Calculations with PET-OMAD-S, run in UPET, are used to locate the biaxial strain in the (001) plane at which the density of GaSb (zinc blende) comes to 5.65 g/cm³, with a tolerance of 0.01 g/cm³. Calculations are available at -2.4, -1.6, -0.8 and 0 % and at no other settings.

We begin at 0 %, where the calculation yields 5.58 g/cm³. With the current result too low, the next step follows from the fact that stretching a crystal usually lowers its density. That step is -0.8 %, and its value is 5.62 g/cm³. According to a straight line through the two most recent results, the target lies at about -1.40 %. Since the nearest setting available is -1.6 %, the next run is made there and gives 5.67 g/cm³. For the target of 5.65 g/cm³, the search ends without a match. The adjacent settings -1.6 % and -0.8 % fall on either side of it, neither within the tolerance. Closest is -1.6 %, at 5.67 g/cm³, and a straight line between the two results meets the target near -1.28 %.

Gathered here, in the order of their execution, are all the runs described in this section.

| strain (%) | density (g/cm³) |
|---|---|
| 0 | 5.58 |
| -0.8 | 5.62 |
| -1.6 | 5.67 |